Screening of crystals of space group Cmc2_1 for a specified effective electron mass

This memo sets out a search among 14 crystals of space group Cmc2_1 for an effective electron mass of 0.38 mₑ within 0.01 mₑ, calculating one candidate at a time with rev-vdW-DF2 in VASP. The minimum direct gap of each candidate is known from earlier calculations and is listed below.

| candidate | minimum direct gap (eV) |
|---|---|
| Sn2SbS2Br3 | 0.87 |
| CdSnO2 | 1.27 |
| GeSnO2 | 2.15 |
| SnPbO2 | 1.71 |
| In2Te5 | 0.82 |
| GeO | 2.26 |
| Sn2SbS2I3 | 0.67 |
| IF3 | 1.79 |
| HBr | 4.43 |
| ZnSnO2 | 1.33 |
| ZnGeO2 | 2.05 |
| MgGeO2 | 2.40 |
| Sn2SbS2Cl3 | 1.00 |
| GeSnS2 | 1.00 |

Earlier results for crystals of space group Cmc2_1 show that those with a larger minimum direct gap mostly have a larger effective electron mass. This guides the choice of candidates. MgGeO2 was calculated first and gives 0.42 mₑ. Since the value is too high, the search moves to a smaller minimum direct gap and takes GeO (2.26 eV), which yields 0.38 mₑ. That matches the target of 0.38 mₑ, so this is the crystal being looked for.